We seek the strain along [100] under uniaxial stress that brings the uniaxial stress of Ba2RuSnO6 (P4/mmm) to -4.07 GPa, within 0.40 GPa, using PET-OMat-S calculations in UPET. The admissible settings are -2, -1, +1 and +2 %, and no others.

Starting at +2 %: 3.88 GPa. The value so far is too high. Since more stretching needs more tensile stress, the next setting is -1 %, on the side this indicates. It gives -2.02 GPa. By a straight line through the last two points, the target lies at about -2.0 %. Next run at -2 %, the nearest possible setting, gives -4.18 GPa. The result lies within the tolerance around the target -4.07 GPa. The search stops after three runs.